Finding the biaxial strain in the (001) plane that gives VWN2 (Pmn2_1) a chosen volume per atom

Here the volume per atom of VWN2 (Pmn2_1) should come out at 11.726 Å³, within 0.030 Å³. The unknown is the biaxial strain in the (001) plane. We search for it with r2SCAN runs in VASP. Bear in mind that the runs are limited to 0, +1.5, +3 and +4.5 %.

A first calculation at 0 % gives 11.337 Å³. The result so far is too low. Physics gives a guide here: stretching a crystal usually gives it more volume. Following it, we choose +3 % and obtain 11.634 Å³. A straight line through the last two runs reaches the target at about +3.9 %. The nearest setting available is +4.5 %. It gives 11.778 Å³. The target of 11.726 Å³ lies between the results for +3 % and +4.5 %. These are neighbouring settings. Neither result is within the tolerance. The closest is +4.5 %, at 11.778 Å³. A straight line between the two reaches the target at about +4.0 %.

The runs above are summarised in the table that follows, in the order in which they were made.

```json
[
  {"strain (%)": 0, "volume per atom (Å³)": 11.337},
  {"strain (%)": 3, "volume per atom (Å³)": 11.634},
  {"strain (%)": 4.5, "volume per atom (Å³)": 11.778}
]
```